# Searching crystals of space group R-3m for a chosen refractive index

A refractive index of 3.066, within 0.040, is wanted from one of 11 crystals of space group R-3m. Calculations with PBEsol in Quantum ESPRESSO 7.5 test the candidates one after another. Each candidate's band gap, taken from earlier calculations:

```
candidate	band gap (eV)
BaPbF6	3.049
Sr2BrN	1.850
Na2HCl	3.875
Si5GeN8	2.364
ScAl2InN4	1.479
Si5SnN8	2.416
Sr2BN2Cl	2.424
B	1.337
Ba2SO	1.910
MgGeN2	2.372
BaTiF6	4.530
```

Earlier results on crystals of space group R-3m show band gap and refractive index moving in opposite directions in most cases. So a larger band gap points to a lower refractive index. Starting with MgGeN2, we obtain 2.509. This lies below the target. We move to a smaller band gap and pick B (1.337 eV). It gives 3.085. This is the crystal we looked for.